Which strain along [0001] under uniaxial stress gives Al2GaB2N5 (R3m) a density of 4.05 g/cm³, to a tolerance of 0.01 g/cm³? Runs with SevenNet-l3i5 in SevenNet 0.13.0 settle the question. Results can be obtained at -3.6, -2.4, -1.2 and 0 % and at no other setting.

The initial run is made at −1.2 % and gives 4.02 g/cm³. The value so far is too low. Since stretching a crystal usually lowers its density, the next setting is −2.4 %, which gives 4.05 g/cm³. The result meets the target within the tolerance, and the search stops here, after two runs.